**Screening of crystals of space group I-4 for a wanted elastic constant C44**

The search concerns 13 crystals of space group I-4, of which one with an elastic constant C44 of 19.8 GPa (within 1.0 GPa) is wanted. Each elastic constant C44 is calculated separately with MACE-MPA-0 in MACE. The table below lists the mean nearest-neighbour distance of the candidates as known from earlier calculations.

```
candidate   mean nearest-neighbour distance (Å)
Al5Sb4As                                   2.59
LiAgB2Se4                                  2.23
BAsO4                                      1.52
ZrHfSiGeO8                                 1.80
Be2GeSnBi4                                 2.60
BeTeO4                                     1.67
Be2GeSnAs4                                 2.34
In2CdSe4                                   2.65
AlPS4                                      2.11
Zn4BeSe5                                   2.37
MgCu4O5                                    1.96
Be2GeSnSb4                                 2.54
ZnCdSn2Sb4                                 2.74
```

Earlier results for crystals of space group I-4 indicate that a larger mean nearest-neighbour distance mostly comes with a lower elastic constant C44, and the candidates are chosen with this in mind.

An elastic constant C44 of 36.3 GPa is obtained for the first candidate, MgCu4O5. The result exceeds the target, and a candidate with a larger mean nearest-neighbour distance is therefore chosen, namely Zn4BeSe5 (2.37 Å). It yields 40.5 GPa. The result for Zn4BeSe5 moved away from the target, against the rule of thumb, so the mean nearest-neighbour distance is not all that counts. The search is continued. As the value is too high, ZnCdSn2Sb4 is calculated next, its mean nearest-neighbour distance being larger at 2.74 Å. The result is 17.9 GPa. The last two results, joined by a straight line, suggest a mean nearest-neighbour distance of about 2.71 Å. Among those left, In2CdSe4 (2.65 Å) is closest, and it gives 19.7 GPa. The target value of 19.8 GPa is reached with this crystal, after four runs in total.